Tuning the minimum direct gap of ZnS (zinc blende) by pressure

This search determines the pressure that brings the minimum direct gap of ZnS (zinc blende) to 4.25 eV, within 0.02 eV. Calculations use PBE0@PBE and are performed in GPAW 26.7.0. The geometries are those obtained from an earlier relaxation with PBEsol. Runs are available only at the following settings: 0, 1.5, 3, 4.5 and 6 GPa.

Starting at 3 GPa, the result is 4.33 eV.

Result too high. To establish the direction, the next run is at 0 GPa: 4.15 eV.

A straight line through the two most recent results crosses the target at approximately 1.7 GPa. Calculated at 1.5 GPa: 4.24 eV.

This value lies within the tolerance around the target of 4.25 eV, so the search stops here.